Search among crystals of three elements for a specified effective hole mass

This section describes a search among 10 crystals of three elements for an effective hole mass of 0.4 mₑ (tolerance 0.1 mₑ). Candidates were calculated sequentially with r2SCAN in Quantum ESPRESSO. The crystal structures had previously been relaxed with PBEsol. For reference, the values of minimum direct gap obtained in earlier calculations are summarised below for all candidates.

\begin{tabular}{lrr}
\hline
candidate & structure & minimum direct gap (eV) \\
\hline
CdZnS2 & P-4m2 & 1.891 \\
LaIO & P4/nmm & 4.338 \\
NaAg3I4 & P-43m & 2.247 \\
HfSiC2 & P6\_3mc & 1.255 \\
K2WO4 & C2/m & 5.210 \\
RbLaS2 & R-3m & 3.130 \\
LiNbCl6 & R-3 & 2.567 \\
NaLiH2 & P4/mmm & 4.591 \\
CaCd2P2 & P-3m1 & 1.288 \\
ZrHfO4 & Pc & 4.671 \\
\hline
\end{tabular}

Previous results for crystals of three elements show a general tendency for the effective hole mass to be larger when the minimum direct gap is larger, and candidates were chosen with this in mind.

The first candidate is CaCd2P2, for which the effective hole mass comes out at 0.2 mₑ. As the result falls short of the target, we turned to CdZnS2, whose minimum direct gap is larger (1.891 eV). The calculated value is 0.4 mₑ. This is the crystal sought, identified after two runs.